For Ge2SnN4 (Pm), the share of Ge replaced by Si is to be found at which the bulk modulus comes to 150.2 GPa, with a tolerance of 0.5 GPa. The runs are done with PET-MAD-S 1.6 in UPET 0.3.1. The runs are restricted to 0, 25, 50, 75 and 100 %.

First, 100 % is tried. This gives 154.3 GPa.

Too high a value was returned by the first run, made at an extreme setting. This left settings on a single side, of which 50 % was taken next. It gave 148.8 GPa.

Between 50 % and 100 % the target is crossed, so 75 % is calculated next, with 151.3 GPa as the result.

The search ends without a setting inside the tolerance. Of the two neighbouring settings 50 % and 75 %, whose results enclose the target of 150.2 GPa, the closer one is 75 %, at 151.3 GPa. Linear interpolation between them places 150.2 GPa at about 64 %.

All runs described above are listed in the table below, in the order in which they were carried out.

| share replaced (%) | bulk modulus (GPa) |
|---|---|
| 100 | 154.3 |
| 50 | 148.8 |
| 75 | 151.3 |